Finding the biaxial strain in the (001) plane that gives NbGaO4 (Cmmm) a chosen density

The task is to find the biaxial strain in the (001) plane at which the density of NbGaO4 (Cmmm) reaches 5.520 g/cm³, within 0.006 g/cm³. Calculations with PBE in VASP 6.6.1 answer it. Settings are fixed in advance. They are 0, +0.5, +1 and +1.5 %, and runs are possible at these only.

The first run is at +1.5 %. It gives 5.439 g/cm³. The value so far is too low. It is known that stretching a crystal usually lowers its density. The next setting is therefore +1 %. It gives 5.481 g/cm³.

The last two runs suggest, on a straight line, a setting of about +0.54 %. The nearest available one is +0.5 %. At +0.5 %, the value is 5.523 g/cm³. That is close enough to 5.520 g/cm³. No further runs are needed.